Finding a crystal with a set Debye temperature among crystals that contain tantalum

Candidates: 12 crystals that contain tantalum. Target Debye temperature: 255 K, within 10 K. Method: MACE-MPA-0 in MACE, one candidate at a time.

The volume per atom of every candidate is known from earlier calculations. It is listed below.

```
candidate,structure,volume per atom (Å³)
TaNbP2,Imm2,15.485
Ta3NbP4,C2,15.490
TaNb2AlCo8,R3m,12.503
YTaZnRe,F-43m,17.822
Hf2Ti4TaNbO16,Imm2,11.661
HfTa4C5,Immm,11.380
TaNbP2,P-6m2,15.479
Ba2ScTaO6,P4/mmm,14.496
TaPt4Ge,P-6m2,16.163
ScTaPd2Sn2,R3m,20.794
HfTaSi,Pnma,17.448
ScTaO4,Pbcn,11.809
```

The choice is guided by earlier results for crystals that contain tantalum. There, a larger volume per atom usually means a lower Debye temperature.

The first candidate is Ta3NbP4. Its Debye temperature comes out at 468 K. The result exceeds the target. So the search moves to a larger volume per atom, picking ScTaPd2Sn2 (20.794 Å³). The result is 255 K. The result matches 255 K. This crystal is the answer.